### Which of the crystals of space group P6_3/mmc has the wanted minimum direct gap

There are 9 crystals of space group P6_3/mmc to choose from. We want one with a minimum direct gap of 2.9 eV, give or take 0.1 eV. We calculate one candidate at a time with WC in Elk. The relaxation of the structures was done beforehand, with PBEsol.

We already know the mean atomic mass for all candidates. The table shows these values.

| candidate | mean atomic mass (u) |
|---|---|
| ScN | 29.5 |
| K3P | 37.1 |
| Na3P | 25.0 |
| LiH | 4.0 |
| KZnAs | 59.8 |
| Li3P | 12.9 |
| CuBr | 71.7 |
| NaH | 12.0 |
| Si | 28.1 |

The choice was guided by earlier results for crystals of space group P6_3/mmc. In that group, those with a higher mean atomic mass mostly have a smaller minimum direct gap.

The search begins with Si. Its minimum direct gap is 1.0 eV. That value is too low. We move to a lower mean atomic mass and take LiH, whose mean atomic mass is 4.0 u. The result is 2.9 eV. It meets the target within the tolerance. The search needed two runs to find this crystal.